Goal: find the thickness of a film with (110) faces that brings the net spin moment per atom of FeRu2Pb (Heusler) to 0.96 μB, give or take 0.02 μB. Method: PBEsol, code: the unnamed code. Only 4.4, 6.6, 8.8 and 11 Å are available as settings for a run.

At 6.6 Å the result is 0.86 μB. We are below the target and do not yet know which way to move. So the next run is at 8.8 Å, which gives 0.89 μB.

We moved in the right direction, just not far enough. The next run is at 11 Å, further on, and gives 0.95 μB. The result lies within the tolerance, and we stop the search at this point.